Pressure as a control on the minimum optical phonon frequency of Sc3InN4 (C2/m)

Goal: a minimum optical phonon frequency of 137.4 cm⁻¹ for Sc3InN4 (C2/m), within 0.4 cm⁻¹, by choice of pressure. The runs are done with PBE in VASP. Only the settings 0, 1.5, 3, 4.5 and 6 GPa are available for runs.

Starting at 0 GPa gives 128.8 cm⁻¹.

The first result, taken at an end of the range, was too low. This leaves only one direction open. Running with 1.5 GPa gives 131.2 cm⁻¹.

Fitting a straight line to the last two results puts the target near 5.4 GPa. The run at 6 GPa, the nearest setting, gives 137.5 cm⁻¹.

The value is close enough to the target, so the search ends after three runs.